For HgTe (zinc blende), the goal is a lattice parameter a of 6.5255 Å within 0.0200 Å, and PBEsol calculations in VASP are used to find the share of Te replaced by Se that achieves it. Because the runs could be performed only at 0, 25, 50, 75 and 100 %, the search for the wanted value is restricted to these settings.

We begin at 75 %, which yields 6.2414 Å.
The result lies below the target, and with only one run the direction is unknown, so a second run follows at 25 %, giving 6.4264 Å.
Since the last change was in the right direction but too small, we go further to 0 % and obtain 6.5175 Å.
This meets the target of 6.5255 Å within the tolerance, and the search stops.

Each run described in this section appears in the table below, arranged in the order in which it was made.

```json
[
  {"share replaced (%)": 75, "a (Å)": 6.2414},
  {"share replaced (%)": 25, "a (Å)": 6.4264},
  {"share replaced (%)": 0, "a (Å)": 6.5175}
]
```